The search covers 14 crystals of space group P2_1/c. Target: a formation energy of −1.79 eV/atom, tolerance 0.10 eV/atom. Each candidate is calculated separately with PBEsol in VASP.

For each candidate, volume per atom is already available from earlier calculations:

| candidate | volume per atom (Å³) |
|---|---|
| IrRuSe4 | 17.63 |
| CaLa2ZrO6 | 14.28 |
| Zn3Sb2O8 | 13.37 |
| Ag2BiS3 | 23.31 |
| InCuBr3 | 24.61 |
| IrAs2 | 17.46 |
| Na2CuF4 | 12.22 |
| KAgO2 | 15.04 |
| SrMgO4 | 11.90 |
| Au2BiS3 | 23.17 |
| LiZnN | 11.05 |
| SrCrO4 | 14.14 |
| Cu2BiS3 | 20.88 |
| HfSiO4 | 9.92 |

Guide for crystals of space group P2_1/c: a larger volume per atom mostly means a higher formation energy, according to earlier results.

Candidate 1: IrRuSe4. Result: −0.39 eV/atom. To bring the value down, a crystal with a smaller volume per atom is taken: SrMgO4, at 11.90 Å³. Its result is −1.86 eV/atom. This is the crystal sought, and the search ends.